**Strain along [111] under uniaxial stress as a route to a target volume per atom in ZnTe (zinc blende)**

This search looks for the strain along [111] under uniaxial stress at which the volume per atom of ZnTe (zinc blende) equals 27.432 Å³, to within 0.020 Å³. All runs are done with bond-order in LAMMPS. Only 0, +1, +2 and +3 % are possible as settings for the runs.

Starting at 0 %, the calculation gives 27.389 Å³. So far the result is too low. It is known that stretching a crystal usually gives it more volume. This points to +1 % as the next setting, which gives 27.499 Å³. The target of 27.432 Å³ falls between two neighbouring settings, 0 % and +1 %. Neither result is close enough. The closer of the two is 0 %, which gives 27.389 Å³. Drawing a straight line between the results, the target corresponds to about +0.4 %.